I ask which of 12 films that contain germanium has an ionisation energy of 8.566 eV, within 0.200 eV, and calculate the ionisation energy for one candidate at a time with LAK in VASP. The structures used here had been relaxed beforehand with PBE, not with the method of the calculations themselves. The following table collects the band gaps of the candidates, taken from earlier calculations.

| candidate | crystal structure | film | band gap (eV) |
|---|---|---|---|
| MgGeN2(100) | Pna2_1 | 13.9 Å | 1.75 |
| Ge5Sn(110) | C2/m | 7.9 Å, H-capped | 1.81 |
| CaGaGeH(11-20) | P3m1 | 8.3 Å | 0.82 |
| Mg2TiGeO6(0001) | – | 9 Å, Ge at the surface | 3.95 |
| SiGeO4(100) | C2 | 4.2 Å | 4.94 |
| Ge2Sn2Te3Se(010) | Cm | 10.8 Å | 0.76 |
| Si2GeN4(010) | P2_1/m | 7.5 Å | 1.33 |
| SiGe2Sn(11-20) | R3m | 4.2 Å, H-capped | 2.29 |
| SiGe(110) | zinc blende | 9.9 Å, H-capped | 1.69 |
| GeSe2(110) | I-42d | 15.0 Å | 1.87 |
| Ge3TeSeS(010) | Cm | 8.0 Å | 1.18 |
| GeO2(001) | P4_12_12 | 7.3 Å | 2.63 |

I choose candidates with the help of earlier results for films that contain germanium: in these, the band gap and the ionisation energy mostly rise together, so a larger band gap points to a higher ionisation energy.

The first candidate is MgGeN2(100), and its ionisation energy comes out as 5.057 eV. That is too low, so I turn to a crystal with a larger band gap: SiGeO4(100), whose band gap is 4.94 eV. It gives 8.556 eV. This is the crystal I was looking for.